Using PET-OMat-S in UPET, I searched for the pressure at which the calculated lattice parameter c of CoHSe2 (Cmcm) equals 4.74 Å to within 0.01 Å. Calculations can be carried out only at the following settings: 0, 2.5, 5 and 10 GPa.

My first run used 5 GPa and gave a value of 4.70 Å.
Given that pressure usually shortens the lattice parameters, and that the value so far was too low, the appropriate next setting was 2.5 GPa. At this setting I found 4.73 Å.
This is close enough to 4.74 Å to fall within the tolerance, so no further runs were needed.